Mean nearest-neighbour distance of BeGeTeC (I2_12_12_1) as a function of biaxial strain in the (010) plane

We want the biaxial strain in the (010) plane at which BeGeTeC (I2_12_12_1) has a mean nearest-neighbour distance of 2.094 Å, give or take 0.001 Å. I used PET-MAD-S 1.6 in UPET to find it. At the moment the only settings I can compute are -1.5, 0, +1.5 and +3 %.

Starting at 0 %, I got 2.084 Å. Right now the value is too low. Since stretching a crystal usually moves its atoms apart, I moved to +3 %. The value there is 2.103 Å.

From the last two runs, a linear estimate gives about +1.6 %. The closest available choice is +1.5 %. The result there is 2.094 Å. That result meets the target within the tolerance. No further runs are needed.